Search over pressure for the c-axis thermal expansion coefficient at 300 K of Ru (hcp)

This search looks for the pressure at which the c-axis thermal expansion coefficient at 300 K of Ru (hcp) comes to 6.1 ×10⁻⁶/K, to within 0.1 ×10⁻⁶/K. PBEsol calculations, run in VASP. Runs are possible only at 0, 3, 6 and 9 GPa.

First run at 0 GPa gives 7.0 ×10⁻⁶/K. Run one sat at the edge of the available settings and came out too high. With one side left to search, 3 GPa is next. Result: 6.7 ×10⁻⁶/K. The last two runs put the target at about 9.0 GPa on a straight line. The closest setting, 9 GPa, gives 6.1 ×10⁻⁶/K. This is within tolerance of the target, so the search ends.